Here there are 14 crystals with the rock-salt structure, and the goal is the one whose band gap comes to 2.787 eV, within 0.100 eV. Each candidate is calculated separately with PW91, using FLEUR. The geometries used here come from an earlier relaxation with r2SCAN.

Each candidate's mean atomic mass is already available, as listed here:

```json
[
  {"candidate": "MgS", "mean atomic mass (u)": 28.2},
  {"candidate": "AgBr", "mean atomic mass (u)": 93.9},
  {"candidate": "PbSe", "mean atomic mass (u)": 143.1},
  {"candidate": "YbSe", "mean atomic mass (u)": 126.0},
  {"candidate": "PbS", "mean atomic mass (u)": 119.6},
  {"candidate": "BaTe", "mean atomic mass (u)": 132.5},
  {"candidate": "WN", "mean atomic mass (u)": 98.9},
  {"candidate": "BaO", "mean atomic mass (u)": 76.7},
  {"candidate": "NaH", "mean atomic mass (u)": 12.0},
  {"candidate": "NbN", "mean atomic mass (u)": 53.5},
  {"candidate": "LiH", "mean atomic mass (u)": 4.0},
  {"candidate": "SrSe", "mean atomic mass (u)": 83.3},
  {"candidate": "CaSe", "mean atomic mass (u)": 59.5},
  {"candidate": "AgCl", "mean atomic mass (u)": 71.7}
]
```

So, going by earlier results for crystals with the rock-salt structure, a higher mean atomic mass mostly means a smaller band gap, and that is how the candidate is chosen. Our first pick is YbSe. It comes out at 0.000 eV. The value is too low. The next choice is therefore MgS, which has a lower mean atomic mass of 28.2 u, and its result is 2.816 eV. That settles it: this crystal is the one we were looking for.